**Search over biaxial strain in the (001) plane for a target volume per atom of SnSeS (Cm)**

Which biaxial strain in the (001) plane gives SnSeS (Cm) a volume per atom of 24.85 Å³ within 0.06 Å³? Calculations with PET-OMat-S+D3(BJ) in UPET answer this. The accessible settings are limited to -2, -1, 0, +1 and +2 %.

We start at 0 % and obtain 24.32 Å³. The value so far is too low. Since stretching a crystal usually gives it more volume, the next run uses +2 %, which gives 24.84 Å³. That matches the target of 24.85 Å³ within the tolerance, and the search stops here.